A crystal with the wanted volume per atom among crystals that contain sulfur

Here is the search for a volume per atom of 14.3 Å³, within 0.4 Å³, among 10 crystals that contain sulfur. Each candidate was calculated in turn with r2SCAN+D4 in the unnamed plane-wave code. The mean atomic mass was already known for every candidate, as listed below.

| candidate | structure | mean atomic mass (u) |
|---|---|---|
| La4TeSO4 | Cmmm | 77.9 |
| H4CSN2 | P2_1/c | 9.5 |
| InAgSeS | R3m | 83.4 |
| MgAg2SiS4 | Pmn2_1 | 49.5 |
| MgCdHg3S5 | Imm2 | 89.9 |
| MgS | NiAs type | 28.2 |
| Al4Te2SeS | P3m1 | 59.3 |
| InAg2BS4 | I-4 | 58.7 |
| Zn3CdS4 | P3m1 | 54.6 |
| Ga2Se2S | Imm2 | 65.9 |

To choose, I relied on what earlier results show for crystals that contain sulfur: where the mean atomic mass is higher, the volume per atom is mostly larger too.

1. Starting with MgCdHg3S5, I got a volume per atom of 24.9 Å³.
2. Too high, so I picked MgS, whose mean atomic mass of 28.2 u is lower. Its result was 17.5 Å³.
3. Since the result was too high, I moved to a crystal with a lower mean atomic mass, H4CSN2 (9.5 u), and got 11.6 Å³.

The search has come to an end without a match. Going by the results so far and the rule that guided the search, the crystal we want should have a mean atomic mass between 9.5 u and 28.2 u, but none of the untried candidates falls in that range. The closest I got was H4CSN2, at 11.6 Å³.